Let's find, for NbN (NiAs type), the biaxial strain in the (0001) plane at which the strain normal to the plane is -0.3 %, allowing 0.1 % either way. The calculations are done with PET-MAD-S 1.6 in UPET. Before guessing, remember that the setting can only be -2, -1, +1 and +2 %, because those are the runs we are able to do.

The first run, at -2 %, gives 0.3 %. We are too high at this point. The physics helps here: a crystal that is stretched in a plane usually gets thinner across it. So we move to +1 %, and that gives -0.3 %. That is within the tolerance, so we stop.